The goal is the biaxial strain in the (110) plane that brings the density of GaMoAs (I4mm) to 9.05 g/cm³, with a tolerance of 0.02 g/cm³. The runs use LDA in CP2K. We can run calculations only at -1.6, -0.8, 0, +0.8 and +1.6 %.

At 0 %, the first calculation yields 9.10 g/cm³.

The current result is too high, and stretching a crystal usually lowers its density. The next run therefore uses +0.8 % and yields 8.99 g/cm³. Both neighbouring settings, 0 % and +0.8 %, miss the tolerance, although their results lie on either side of the target of 9.05 g/cm³. Of the two, 0 % is closer, with 9.10 g/cm³. A linear estimate puts the target at about +0.36 %.